Search over 10 crystals of two elements for a density of 9.303 g/cm³, to within 0.300 g/cm³. Calculations: PBEsol+SOC in VASP, one crystal at a time. Before starting, the mean atomic mass of each crystal is available, as follows.

| candidate | mean atomic mass (u) |
|---|---|
| TlBi2 (P6/mmm) | 207.45 |
| InBi2 (P6/mmm) | 177.59 |
| GeTe (rock salt) | 100.11 |
| LuAl2 (cubic Laves) | 76.31 |
| TiMo3 (Fm-3m) | 83.93 |
| HfO2 (fluorite) | 70.16 |
| SiGe (P-6m2) | 50.36 |
| Ag3Pd (Cu3Au type) | 107.51 |
| YAl2 (cubic Laves) | 47.62 |
| NbMo3 (Fm-3m) | 95.19 |

Earlier results for crystals of two elements show that those with a higher mean atomic mass mostly have a higher density. Used this to choose the next candidate.

Began with LuAl2 and got 6.733 g/cm³. The value is too low, so the next pick has a higher mean atomic mass. Ag3Pd, with 107.51 u, gives 11.149 g/cm³. Linear estimate from the last two results: target near a mean atomic mass of 94.47 u. Closest remaining candidate is NbMo3 (95.19 u). Result: 9.972 g/cm³. A straight line through the last two results puts the target at a mean atomic mass of about 88.19 u. Nearest of those left is TiMo3, at 83.93 u, and it gives 9.165 g/cm³. Match found: this is the crystal that was looked for. Search closed.